## Solving for biaxial strain in the (001) plane: the mean nearest-neighbour distance of WMoSi4 (P2)

Which biaxial strain in the (001) plane yields a mean nearest-neighbour distance of 2.5858 Å (within 0.0030 Å) for WMoSi4 (P2)? We answer with PET-OMat-S calculations in UPET. Runs are possible at -1, 0, +1 and +2 %, and at no other setting.

The first run, at 0 %, gives 2.5652 Å. We know that stretching a crystal usually moves its atoms apart. With the current value too low, this points to +2 %, which yields 2.6027 Å. Through the last two results, a straight line hits the target near +1.1 %. At +1 %, the nearest setting we can use, we get 2.5839 Å. The result meets the target 2.5858 Å within the tolerance, and we stop here after three runs.

Here are all the runs from the steps above, listed in the order in which they run.

```
strain (%),mean nearest-neighbour distance (Å)
0,2.5652
2,2.6027
1,2.5839
```